Which of 9 crystals that contain germanium has a volume per atom of 13.22 Å³, within 0.40 Å³, was determined by calculating the volume per atom of the candidates one by one with PET-OMAD-S in UPET.

Values of the mean atomic mass, available for all candidates beforehand, are collected below.

```json
[
  {"candidate": "Si3GeSnC3 (P3m1)", "mean atomic mass (u)": 39},
  {"candidate": "Ti3GeO8 (Cmmm)", "mean atomic mass (u)": 29},
  {"candidate": "Cu6GeSn (Pmm2)", "mean atomic mass (u)": 72},
  {"candidate": "Si7Ge5 (Pmm2)", "mean atomic mass (u)": 47},
  {"candidate": "Ta2Si3Ge (Amm2)", "mean atomic mass (u)": 86},
  {"candidate": "KNaGe7 (P3m1)", "mean atomic mass (u)": 63},
  {"candidate": "SiGe2 (Imm2)", "mean atomic mass (u)": 58},
  {"candidate": "ZrGeO4 (Cmmm)", "mean atomic mass (u)": 38},
  {"candidate": "ZnGeAs2 (R3m)", "mean atomic mass (u)": 72}
]
```

Earlier results for crystals that contain germanium show that those with a higher mean atomic mass mostly have a larger volume per atom. This trend was used to guide the choice of candidates.

1. Initially, Ta2Si3Ge was calculated, and its volume per atom was found to be 14.78 Å³.
2. Since the value exceeded the target, Cu6GeSn, with a lower mean atomic mass of 72 u, was calculated next, yielding 13.02 Å³.

This crystal matches the target of 13.22 Å³ within the tolerance and was accordingly taken as the result of the search.